The search covers 10 crystals of four elements, looking for a minimum direct gap of 1.114 eV within 0.200 eV, and each candidate is calculated individually with PBEsol in GPAW.

Each candidate comes with a known mean atomic mass, listed here.

```
candidate,mean atomic mass (u)
GaAgHg2S4 (Pmn2_1),88
HfTi2SiO8 (C2/m),36
CdCu2SiTe4 (I-42m),97
Cs2CuBiCl6 (Fm-3m),75
HfTiSi2O8 (P3),34
KYZr2O6 (P4/mmm),41
ZrTiSi2O8 (Pm),27
GeSn2Te2S (P3m1),100
CsNaSnF6 (P3m1),43
NaSn2BiO6 (Cmm2),57
```

Since earlier results for crystals of four elements show that a higher mean atomic mass mostly comes with a smaller minimum direct gap, that relation is used to decide which candidate to try. The first candidate is NaSn2BiO6, and its minimum direct gap comes out at 2.176 eV. Being too high, this calls for a candidate with a mean atomic mass that is higher. Cs2CuBiCl6, at 75 u, gives 1.764 eV. The result is too high, so a crystal whose mean atomic mass is higher comes next. That is GaAgHg2S4 (88 u), which gives 0.195 eV. Unfortunately this one ends without a hit. Every result so far, read together with the rule that steered the search, points to a mean atomic mass between 75 u and 88 u, and none of the candidates we haven't tried yet lies in that range. For the record, Cs2CuBiCl6 came closest to 1.114 eV with 1.764 eV.